A search of crystals that contain potassium for a specified Debye temperature

The task was to identify which of 15 crystals that contain potassium has a Debye temperature of 144.10 K within 7.00 K. The Debye temperature was computed successively for individual candidates with PBE in VASP. For all candidates, the mean atomic mass is known in advance, as listed below.

| candidate | structure | mean atomic mass (u) |
|---|---|---|
| KAuSeO6 | P312 | 45.7 |
| KF | rock salt | 29.0 |
| K4AgAuBi2 | C2/m | 109.9 |
| K4AgAuSb2 | C2/m | 88.1 |
| CsK3Cl4 | R-3m | 49.0 |
| Cs2KGaF6 | Fm-3m | 48.9 |
| KTaAg2S4 | I-42m | 70.5 |
| K2NaYF6 | Fm-3m | 30.4 |
| K2Se | antifluorite | 52.4 |
| K3TlCl4 | Pm-3m | 57.9 |
| K8SeS3 | Pm-3m | 40.7 |
| KLaHf2O6 | Fm-3m | 63.1 |
| KCl | CsCl type | 37.3 |
| K8Te3Se | Pm-3m | 64.5 |
| KAgSiF6 | F-43m | 32.1 |

Earlier results for crystals that contain potassium show that those with a higher mean atomic mass mostly have a lower Debye temperature. This trend was used to guide the choice among the candidates. The calculation for K8Te3Se, taken first, gives 160.95 K. With the value above the target, the search moved to KTaAg2S4, a crystal with a higher mean atomic mass (70.5 u), which gives 140.96 K. With the tolerance met, this crystal is identified as the one sought.